**Finding the pressure that gives SnO2 (rutile) a set density**

The task: find the pressure that gives SnO2 (rutile) a density of 7.17 g/cm³, within 0.02 g/cm³. We calculate with MACE-MPA-0+D3(BJ) in MACE. Only a fixed set of settings is available: 0, 4, 8 and 12 GPa.

We start at 0 GPa. The result is 6.77 g/cm³.

Physics points the way here: pressure raises the density. With the value too low, we pick 4 GPa. The result is 6.91 g/cm³.

The linear estimate from the last two runs is about 11.4 GPa. The nearest setting we can use is 12 GPa. The result is 7.16 g/cm³.

This meets the target of 7.17 g/cm³. The search ends.